Search among crystals of space group P6_3/mmc for a target mean nearest-neighbour distance

Among 11 crystals of space group P6_3/mmc, a crystal with a mean nearest-neighbour distance of 2.25 Å, within 0.06 Å, is sought. Each mean nearest-neighbour distance comes from an LDA calculation in GPAW, done one candidate after another. For every candidate, the mean atomic mass is known in advance:

| candidate | mean atomic mass (u) |
|---|---|
| Ti2SnC | 56.6 |
| GaCuO2 | 41.3 |
| InCuO2 | 52.6 |
| CuS | 47.8 |
| Nb2PC | 57.2 |
| CsNa2 | 59.6 |
| AlInTe3 | 104.9 |
| NbP | 61.9 |
| YNiO3 | 39.1 |
| NbTe2 | 116.0 |
| K2Te | 68.6 |

Among crystals of space group P6_3/mmc, a higher mean atomic mass has mostly gone with a larger mean nearest-neighbour distance in earlier results. The search uses this as a guide.

The first candidate is YNiO3, with a mean nearest-neighbour distance of 1.92 Å.

Too low. Next comes InCuO2, whose mean atomic mass is higher at 52.6 u, and it gives 1.90 Å.

The result for InCuO2 moved away from the target, against the rule of thumb, so mean atomic mass is not all that counts. The search goes on. K2Te follows, as its mean atomic mass of 68.6 u is higher and the last result was too low. The result is 3.39 Å.

Using a straight line through the last two results, the target mean atomic mass is about 56.4 u. Among the remaining candidates Ti2SnC is closest, at 56.6 u, and yields 2.30 Å.

This matches the target of 2.25 Å within the tolerance, and after four runs the crystal sought has been found.